This entry records a search among 13 crystals of space group I4_1/a for one with an effective hole mass of 1.0 mₑ, within 0.1 mₑ. Candidates are calculated one after another with r2SCAN, using VASP.

The candidates and their band gap, taken from earlier calculations, are shown below.

```
candidate  band gap (eV)
BaMoSe4            0.801
CaMoO4             3.803
ZnMoO4             2.069
CaNi2O4            0.820
WPbO4              3.570
SrWO4              4.846
Au2PbO4            0.662
AgTcO4             1.696
ScNbO4             3.815
KTcS4              0.705
ScTaO4             4.276
SrMoSe4            0.538
CaSeO4             4.306
```

Candidates are picked using a trend seen in earlier results for crystals of space group I4_1/a, where a larger band gap mostly goes with a larger effective hole mass.

The search starts with CaNi2O4, which gives 2.1 mₑ. Since this lies above the target, the next candidate is SrMoSe4, with a smaller band gap of 0.538 eV. It gives 1.0 mₑ. This is the crystal that matches 1.0 mₑ, so the search finishes here.